Among 10 crystals of two elements, one with a maximum zone-centre phonon frequency without LO shift of 888.8 cm⁻¹, within 20.0 cm⁻¹, is sought. Candidates are calculated one at a time with vdW-DF-cx in VASP.

The volume per atom of the candidates, taken from earlier calculations, is listed below.

```
candidate  structure  volume per atom (Å³)
TiB2          P6/mmm                   8.5
WSe2        P6_3/mmc                  20.2
AlCo       CsCl type                  11.3
FePd       CsCl type                  13.6
ZrS2       CdI2 type                  22.0
SiO2       CdI2 type                   9.7
AlRu       CsCl type                  13.3
SiS2       CdI2 type                  18.0
TaN          WC type                  10.7
InN         wurtzite                  15.6
```

Earlier results for crystals of two elements show that those with a larger volume per atom mostly have lower values of maximum zone-centre phonon frequency without LO shift. This guides the choice.

The search starts with ZrS2: 325.0 cm⁻¹. That is too low, so a crystal with a smaller volume per atom comes next: AlCo, with 11.3 Å³. It gives 338.5 cm⁻¹. Too low. Moving to a smaller volume per atom, the next candidate is TiB2 (8.5 Å³), which yields 888.1 cm⁻¹. This crystal is the one looked for, found after three runs.